The aim here is to find at which biaxial strain in the (001) plane the electronic permittivity of BaYSe2F (P4/mmm) comes to 5.939, within 0.008. I answer this with LDA calculations in VASP 6.6.1. For the geometries, I used structures relaxed beforehand with a different method, r2SCAN. Calculations can be carried out only at the following settings: -3, -2, -1 and 0 %.

I began at 0 % and obtained 5.835. My first run, at an end of the range of settings, fell short of the target. With every remaining setting on one side of it, I continued with -1 % and obtained 5.880. The last two runs, joined by a straight line, point to about -2.3 %. At -2 %, the closest available setting, I obtained 5.936. This is close enough to 5.939 to fall within the tolerance, so no further runs were needed.